The aim is to find the pressure at which the mean nearest-neighbour distance of Al3InN4 (P3m1) reaches 1.883 Å, within 0.002 Å. Calculations with PBE+D3(BJ) in CP2K 2026.2 are used to answer this. Only the settings 0, 5, 10 and 15 GPa were available for the runs.

A first calculation at 0 GPa returns 1.913 Å. At this point the result is too high. It is known that pressure usually brings the atoms closer together. This points the search toward 5 GPa, where the value is 1.897 Å. According to a straight line through the previous two runs, the target lies at about 9.4 GPa. At 10 GPa, the setting closest to this, the calculation gives 1.883 Å. That value is close enough to the target of 1.883 Å, and no further runs are needed.